Using the pressure to bring the lattice parameter c of CrB (I4_1/amd) to a chosen value

The question was at which pressure the lattice parameter c of CrB (I4_1/amd) would reach 15.3341 Å, within 0.0100 Å, and we answered it with PBEsol calculations in Quantum ESPRESSO. Only the settings 0, 5, 10 and 15 GPa are admissible for the calculations.

We opened with a run at 0 GPa. It returned 15.5378 Å. At this point the value was too high. We knew that pressure usually shortens the lattice parameters, so we moved to 5 GPa, which gave 15.4638 Å. Joining the last two results with a straight line pointed to about 13.8 GPa for the target. The run at 15 GPa, the nearest available setting, gave 15.3297 Å. That landed within the tolerance, which ended the search.